This section looks for a maximum zone-centre phonon frequency without LO shift of 200.03 cm⁻¹ among 13 crystals that contain antimony, with a tolerance of 30.00 cm⁻¹. Calculations use PET-MAD-S 1.6 in UPET and are done one by one.

For each candidate, the mean atomic mass is known in advance. The values are:

```
candidate     structure  mean atomic mass (u)
AlGa4Sb5           Imm2                    91
SbAsTe2Se          Imm2                   106
Al2In3Sb3As2       Imm2                    91
Al2SbAs          P4/mmm                    63
GaSb          rock salt                    96
BaSrMg4Sb4        P-3m1                    81
AlGa3InSb5          R3m                    96
Al5SbAs3P           R3m                    51
GaInSbP             R3m                    84
La4Bi3Sb          Pm-3m                   163
TaSbO5           Pmc2_1                    55
Al2SbP              R3m                    52
InPb2SbO6        P4/mmm                    75
```

Earlier data on crystals that contain antimony show a trend. A higher mean atomic mass mostly comes with a lower maximum zone-centre phonon frequency without LO shift.

1. A first calculation on Al2SbP gives 409.02 cm⁻¹.
2. The result exceeds the target. We move to InPb2SbO6, with a higher mean atomic mass of 75 u, and get 735.16 cm⁻¹.
3. The result for InPb2SbO6 moved away from the target, against the rule of thumb. The mean atomic mass is not all that counts. The search continues. To bring the value down, a crystal with a higher mean atomic mass is chosen. This is La4Bi3Sb (163 u), which gives 100.76 cm⁻¹.
4. To bring the value up, a crystal with a lower mean atomic mass is chosen. This is SbAsTe2Se (106 u), which gives 181.27 cm⁻¹.

This is the crystal sought. The search ends after four runs.